A search over the pressure for a chosen density of CoIrRu (P3m1)

This search aims to find the pressure at which CoIrRu (P3m1) attains a density of 14.961 g/cm³, to within 0.040 g/cm³, using SevenNet-0 calculations in SevenNet. Because the runs could be performed only at 0, 3, 6 and 12 GPa, the search for the wanted value is restricted to these settings.

Starting at 0 GPa, the calculation returns 14.576 g/cm³. The value so far was too low. Because pressure raises the density, the next run used 3 GPa, which gave 14.758 g/cm³.

From the last two runs, a linear estimate puts the target at roughly 6.3 GPa. At 6 GPa, the closest setting available, the result is 14.945 g/cm³. This meets the target of 14.961 g/cm³ within the tolerance, and the search stops.